Setting the volume per atom of Si2GeN4 (P2_1/m): a search over biaxial strain in the (100) plane

Si2GeN4 (P2_1/m): the biaxial strain in the (100) plane is sought at which the volume per atom equals 11.358 Å³ within 0.010 Å³. Runs use PET-OMat-S in UPET 0.3.1. Runs are available only at -0.5, 0, +0.5 and +1 %.

Run 1 at 0 % yields 11.284 Å³. The result so far is too low, and stretching a crystal usually gives it more volume. This points to +0.5 %, which gives 11.355 Å³. This meets the target of 11.358 Å³ within tolerance, so no further runs are needed.